**Finding a crystal with a required electron affinity among films that contain oxygen**

Here we search 17 films that contain oxygen for one with an electron affinity of 1.425 eV, accepting a deviation of 0.200 eV. The calculations, made one candidate at a time, use PBE in Quantum ESPRESSO.

Before we begin, it is helpful to see the mean nearest-neighbour distance of each candidate. The values in the table come from earlier calculations.

```
candidate         crystal structure                   film  mean nearest-neighbour distance (Å)
TiGeO4(010)                    Cmmm                  6.5 Å                                1.857
SiO2(001)                         –  9 Å, O at the surface                                1.596
Na2HgO2(110)                 I4/mmm                  4.9 Å                                2.126
MgTi2O5(010)                   Cmcm                  9.8 Å                                1.869
Ba2YNbO6(110)                 Fm-3m                 12.0 Å                                2.169
TiSnO4(100)                    Cmmm                 10.0 Å                                1.954
LaLuO3(11-20)                  P3m1                  5.6 Å                                2.146
ScGaO3(100)                    C2/m                  6.3 Å                                1.900
Ga2O3(0001)                    R-3c                  9.1 Å                                1.899
Na2TaNbO6(11-20)                R-3                  8.3 Å                                2.001
GeO2(0001)                   P3_121                  7.7 Å                                1.771
MgZnO2(100)                  Pmn2_1                  9.9 Å                                1.948
VInO4(010)                     P2/c                 11.5 Å                                1.821
NbBO4(110)                 I4_1/amd                  8.9 Å                                1.575
Si2SO3(0001)                      –  7 Å, S at the surface                                1.677
Cs2O(11-20)                    R-3m                  4.3 Å                                2.655
ScNbO4(001)                  I4_1/a                 10.6 Å                                1.922
```

Earlier results for films that contain oxygen show that those with a larger mean nearest-neighbour distance mostly have a smaller electron affinity. We use this trend to guide our choice.

The first candidate is MgZnO2(100), with a calculated electron affinity of 3.649 eV. We are above the target, so we look for a larger mean nearest-neighbour distance. The choice falls on Ba2YNbO6(110), with 2.169 Å, which gives 2.742 eV. This is too high, so we next choose a crystal with a larger mean nearest-neighbour distance: Cs2O(11-20), whose mean nearest-neighbour distance is 2.655 Å. It gives 1.338 eV. Its value matches the target of 1.425 eV within the tolerance, so this crystal is the one we sought.